Goal: a minimum direct gap of 7.617 eV for K2BaMgP2O8 (P-3m1), within 0.006 eV, by adjusting the biaxial strain in the (0001) plane. All runs use HSE06@PBE in GPAW. The crystal structures used here had been relaxed beforehand with r2SCAN. Only the following settings can be used for a run: -1.5, -1, -0.5 and 0 %.

The first run, at −1 %, gives 7.577 eV.

Too low so far. I need a second point to see the direction, and the run at −1.5 % gives 7.618 eV.

The search is complete after two runs, as the result falls within the tolerance.